Which of 14 crystals that contain tin had a volume per atom of 23.8 Å³, within 0.7 Å³? To find out, we calculated the volume per atom of one candidate at a time, using r2SCAN+D3(BJ) in VASP.

Before starting, we collected the known mean atomic mass of each candidate in a table.

```
candidate	mean atomic mass (u)
ZrSn3Se2S6 (C2/m)	66
GeSnSeS3 (P3m1)	61
CdCuSnO3 (P4mm)	57
SnO2 (P6_3mc)	50
ZrSnS4 (P2/m)	56
SnC (rock salt)	65
SnTe2 (CdI2 type)	125
SnSeS (C2/m)	77
SnPbO2 (Pmm2)	89
HgSnTeSe (P-6m2)	131
Ge11Sn (P3m1)	76
SnO2 (CdI2 type)	50
W2MoSnS8 (P3m1)	70
GeSn3Se8 (P-3m1)	88
```

Among crystals that contain tin, a higher mean atomic mass had mostly gone together with a larger volume per atom in earlier results. This pattern helped us decide which candidate to try. The first candidate was SnO2 (CdI2 type), and its volume per atom came out as 13.3 Å³. This was too low, so next we chose a crystal with a higher mean atomic mass: GeSn3Se8, whose mean atomic mass is 88 u. It gave 25.4 Å³. Too high. We moved to a crystal with a lower mean atomic mass and chose SnSeS, at 77 u. Its result was 24.7 Å³. We were above the target. Following the rule of thumb, we tried Ge11Sn, whose mean atomic mass of 76 u is lower. The result was 23.6 Å³. Since this matched the target of 23.8 Å³ closely enough, we had found the crystal we wanted.